Adjusting biaxial strain in the (010) plane to bring ZnAl6SiN8 (Pm) to a target mean nearest-neighbour distance

For ZnAl6SiN8 (Pm) I look for the biaxial strain in the (010) plane that brings the mean nearest-neighbour distance to 1.8560 Å, give or take 0.0009 Å, using PBE in the unnamed plane-wave code. The settings available to me are -1.5, -0.75, 0, +0.75 and +1.5 %, and no others.

At -1.5 % the first run gives 1.8376 Å. Stretching a crystal usually moves its atoms apart. With the current value too low, that points me to -0.75 %, and the run there gives 1.8417 Å. The linear estimate from the last two runs is about +1.87 %. Nearest setting available: +1.5 %. Result: 1.8556 Å. That is within the tolerance, so I stop here after three runs.

All runs described above are listed below in the order I made them.

| strain (%) | mean nearest-neighbour distance (Å) |
|---|---|
| -1.5 | 1.8376 |
| -0.75 | 1.8417 |
| 1.5 | 1.8556 |